Which of 9 point defects in crystals that contain niobium has a change in volume per atom of 0.909 %, within 0.100 %? We calculate the change in volume per atom with rVV10 in the unnamed plane-wave code, one candidate at a time. For each candidate, the distance to the site's neighbours is available from earlier calculations:

| candidate | crystal structure | defect | mean distance to neighbours (Å) |
|---|---|---|---|
| TiNbSe | P4/nmm | Te-doped, cell of 24 atoms | 2.8574 |
| NbWSe3S | Pmm2 | V-doped, cell of 24 atoms | 2.4697 |
| NbSn2S6 | P-3m1 | Se-doped, cell of 36 atoms | 2.7047 |
| NbWSeS3 | Cm | Te-doped, cell of 24 atoms | 2.7944 |
| NbWSe4 | P-6m2 | 25% P | 2.4335 |
| NbMoTe4 | P-6m2 | Fe-doped, cell of 24 atoms | 2.6904 |
| NbS2 | P6_3/mmc | Se-doped, cell of 24 atoms | 2.6554 |
| NbWSe2S2 | Pm | 12.5% P | 2.4622 |
| NbMoTe2Se2 | P-6m2 | Ta-doped, cell of 24 atoms | 2.6390 |

For point defects in crystals that contain niobium, earlier results suggest that the change in volume per atom is mostly larger where the distance to the site's neighbours is larger. We use this as a guide.

We start with Fe-doped NbMoTe4, which gives -0.618 %. The result lies below the target, so we pick Te-doped NbWSeS3, whose distance to the site's neighbours of 2.7944 Å is larger. Its result is 1.520 %. The result lies above the target, so we pick Se-doped NbSn2S6, whose distance to the site's neighbours of 2.7047 Å is smaller. Its result is 0.821 %. This crystal therefore meets the target of 0.909 %, and the search is complete.